## BeSe (zinc blende): locating a target uniaxial stress as a function of strain along [110] under uniaxial stress

This search addresses the strain along [110] under uniaxial stress at which BeSe (zinc blende) attains a uniaxial stress of -3.093 GPa (tolerance 0.300 GPa), using VASP 6.6.1 at the PBEsol level. The accessible settings were limited to -2, -1, +1 and +2 %, and no intermediate values were considered.

The search is started at +2 %, where 2.587 GPa is obtained. The value obtained so far was too high. Since more stretching needs more tensile stress, the search was moved to +1 %, where 1.332 GPa was obtained. From a straight line through the two most recent results, the target is expected at about -2.5 %. At -2 %, the nearest available setting, -2.907 GPa is obtained. This result is within the tolerance, so the search was concluded.